BaGe (Cmcm): setting the mean nearest-neighbour distance by way of the strain along [100] under uniaxial stress

Using PBE in VASP 6.6.1, we look for the strain along [100] under uniaxial stress that brings the mean nearest-neighbour distance of BaGe (Cmcm) to 3.078 Å, within 0.001 Å. What we have to work with is a fixed set of settings, namely -2, -1, 0, +1 and +2 %.

We start at +1 %, which gives 3.080 Å. The value so far is too high, and since stretching a crystal usually moves its atoms apart, the next setting to try is 0 %, which gives 3.074 Å. The target of 3.078 Å lies between the results for the neighbouring settings 0 % and +1 %, and since there is nothing available between them and neither result is within the tolerance, no setting meets the target. The closest is +1 %, with 3.080 Å. A straight line between the two would hit the target at about +0.7 %.